Using vdW-DF-cx in SIESTA, I looked for the share of Si replaced by Ge at which the density of states near the Fermi level of Ti3Co2NiSi3 (Amm2) equals 0.789 states/eV per atom to within 0.001 states/eV per atom. Before these calculations, I had relaxed the crystal structures with PBE. Only the following settings could be computed: 0, 33.3, 66.7 and 100 %.

At 0 %, the result is 0.751 states/eV per atom. Because I had started at an extreme setting and fallen short, there was only one direction left to go. I moved to 66.7 % and obtained 0.790 states/eV per atom. That is close enough to the target of 0.789 states/eV per atom, so the search ends after two runs.